Here we search 10 crystals that contain magnesium for a density of 3.0 g/cm³, allowing 0.1 g/cm³ either way. Every calculation is an r2SCAN run in VASP, made for one candidate before moving on. The table lists the candidates together with their mean atomic masses, which are already known.

| candidate | mean atomic mass (u) |
|---|---|
| Mg2CdN2 (P-3m1) | 37.81 |
| MgCuO2 (R3m) | 29.96 |
| K2CaMgF6 (Fm-3m) | 25.66 |
| Na4Mg2SeS3 (Pmm2) | 31.57 |
| Mg2HfTiO6 (Fm-3m) | 37.10 |
| MgAlB4 (Immm) | 15.75 |
| MgPbSeS (P-6m2) | 85.63 |
| MgS (P3m1) | 28.18 |
| MgAg2GeSe4 (Ama2) | 78.57 |
| SrMgZrSnO6 (I-4) | 41.79 |

For crystals that contain magnesium, earlier results indicate that the density is mostly higher where the mean atomic mass is higher. We let this steer the search.

1. We begin with MgPbSeS, and its density is found to be 6.0 g/cm³.
2. The result is above the target. The next candidate should have a lower mean atomic mass, and Mg2CdN2, at 37.81 u, gives 5.0 g/cm³.
3. To bring the value down, we move to MgAlB4, whose mean atomic mass of 15.75 u is lower. Its result is 3.0 g/cm³.

MgAlB4 meets the target with 3.0 g/cm³, after three runs.